## Which of the crystals that contain carbon has the wanted Young's modulus

Using LDA in the unnamed code, candidates among 9 crystals that contain carbon are calculated one by one until one has a Young's modulus within 10 GPa of 466 GPa.

For each candidate, earlier calculations provide the formation energy:

| candidate | structure | formation energy (eV/atom) |
|---|---|---|
| Si3GeSnC3 | P3m1 | 0.318 |
| ZnCo6GeC2 | P4/mmm | −0.128 |
| TiTaNbC3 | P3m1 | −0.778 |
| Tl4C3 | R-3m | 1.592 |
| Hf4CN2 | I4/mmm | −1.520 |
| Si3SnC4 | P-43m | 0.073 |
| TaC | NiAs type | −0.300 |
| TaGeC2 | P6_3mc | 0.394 |
| Si7Ge3SnC5 | Cm | 0.380 |

To choose the next candidate, use the trend seen earlier for crystals that contain carbon: those with a higher formation energy mostly have a lower Young's modulus.

The first candidate is Si3SnC4, with a Young's modulus of 368 GPa. Below the target: a lower formation energy is needed, and TaC, at −0.300 eV/atom, gives 471 GPa. Since this result meets the target within the tolerance, this crystal is the answer.